To find the biaxial strain in the (0001) plane at which SiC (wurtzite) has a mean nearest-neighbour distance of 1.877 Å (within 0.001 Å), calculations were run with LDA using ABINIT 10.8.3. The data set contains runs for -1, -0.5, 0, +0.5 and +1 %, and for no other settings.

At -1 %, the first calculation gives 1.856 Å. At this point the value is too low. The search continues on the side given by the fact that stretching a crystal usually moves its atoms apart, which leads to -0.5 % and a result of 1.863 Å.

From a straight line through the last two points, the target lies at about +0.50 %. The run at +0.5 %, which is closest to that, gives 1.877 Å. This meets the target of 1.877 Å within the tolerance. The search took three runs in total.